We search 8 crystals that contain aluminium for a band gap of 1.41 eV, within 0.09 eV, calculating one candidate at a time with WC in GPAW. The structures come from an earlier relaxation with PBE. The mean atomic mass is known for all candidates. The table collects it.

| candidate | mean atomic mass (u) |
|---|---|
| AlNiAgPt (P4mm) | 97.2 |
| NbAlO4 (P-4m2) | 30.6 |
| AlGa4InSb6 (Cm) | 95.9 |
| Al3GaB2AsP5 (Cm) | 33.5 |
| HfAl2SnO6 (P4/mmm) | 44.7 |
| CaAl2Ge2 (P-3m1) | 47.9 |
| LaLuAl2O6 (R32) | 46.4 |
| AlFe3 (Fm-3m) | 48.6 |

Among crystals that contain aluminium, a higher mean atomic mass mostly goes with a smaller band gap, according to earlier results. This guides our next pick.

1. Our first choice, AlFe3, yields 0.00 eV.
2. The result falls short, so we pick NbAlO4, whose mean atomic mass is lower at 30.6 u. We obtain 2.16 eV.
3. We fit a straight line to the last two results and read off a mean atomic mass of about 36.9 u. Next is Al3GaB2AsP5, whose mean atomic mass of 33.5 u is closest. It gives 0.69 eV.

With a target of 1.41 eV, the results and the search rule bound the mean atomic mass below by 30.6 u and above by 33.5 u. No untried candidate lies within these bounds, so the search stops after three runs without a result. The closest result is that of Al3GaB2AsP5, 0.69 eV.